We searched for the biaxial strain in the (001) plane at which Si (diamond) had an in-plane stress of -3.650 GPa, allowing a deviation of 0.400 GPa. All runs used LDA in CP2K. We could only run calculations at -2, -1, +1 and +2 %, so we limited the search to these settings.

At +2 %, the first calculation gave 3.365 GPa. At this point the value was too high. We knew that more stretching needs more tensile stress, so we chose -1 % as the next setting, on the side that this pointed to. It gave -1.837 GPa.

A linear estimate from the last two runs put the target near -2.0 %. We used -2 %, the closest setting we could take, and obtained -3.796 GPa. This met the target of -3.650 GPa within the tolerance, so we stopped.